We search 8 films with (010) faces for a surface energy of 2.13 J/m², within 0.02 J/m², calculating one candidate after another with PET-MAD-S 1.6+D3(BJ) as implemented in UPET.

From earlier calculations, we have the following values of mean nearest-neighbour distance for the candidates.

\begin{tabular}{lrrr}
\hline
candidate & crystal structure & film & mean nearest-neighbour distance (Å) \\
\hline
LaNbO4(010) & C2/c & 11.4 Å & 1.9493 \\
AlIn2As2P(010) & Cm & 6.2 Å & 2.4505 \\
Al2GaBSb2As2(010) & Cm & 4.0 Å & 2.2651 \\
Al5SbAs3P(010) & Imm2 & 4.1 Å & 2.3925 \\
AlGa3P2N2(010) & Cm & 7.0 Å & 1.9877 \\
Al2GaInN4(010) & Cm & 8.1 Å & 1.8829 \\
Cd4SeS3(010) & Cm & 4.2 Å & 2.4755 \\
Ga3AsP2(010) & Imm2 & 17.5 Å & 2.3544 \\
\hline
\end{tabular}

Earlier work on films with (010) faces suggests a helpful rule for them: where the mean nearest-neighbour distance is larger, the surface energy is mostly lower. This guides the choice. The search opens with Al2GaBSb2As2(010), and its surface energy is 0.68 J/m². Since the result is below the target, the next candidate should have a smaller mean nearest-neighbour distance. We pick Al2GaInN4(010) (1.8829 Å), which gives 2.14 J/m². That makes it the crystal the search was after, and it ends after two runs.